To determine the biaxial strain in the (001) plane at which Ge2Sn2TeSe3 (Pm) attains an in-plane stress of 0.5 GPa, within 0.1 GPa, a series of rev-vdW-DF2 calculations was carried out in Quantum ESPRESSO. Calculations are available only at -1.5, -0.75, +0.75 and +1.5 %, so the search is confined to these settings.

The search begins at +1.5 %, where the value is 1.0 GPa.

Because more stretching needs more tensile stress, a result that is too high points to the side of the range where +0.75 % lies, and the run at that setting gave 0.5 GPa.

This lies within the tolerance, and the search ended there.